The task is to find the biaxial strain in the (0001) plane that brings the strain normal to the plane of ScGe2SbS5 (P3m1) to -0.7 %, within 0.1 %, using rev-vdW-DF2 in VASP. Here the choice is fixed in advance: a run is possible at -2, -1, +1 and +2 % and at no other setting.

At -2 %, the first calculation comes out at 1.4 %. Here is the reasoning. The value is too high, and a crystal that is stretched in a plane usually gets thinner across it. Following that, we pick -1 % and get 0.7 %. A straight line through the last two runs hits the target at about +1.0 %. The nearest available setting is +1 %, and there we get -0.7 %. So we are within the tolerance of the target and can stop here.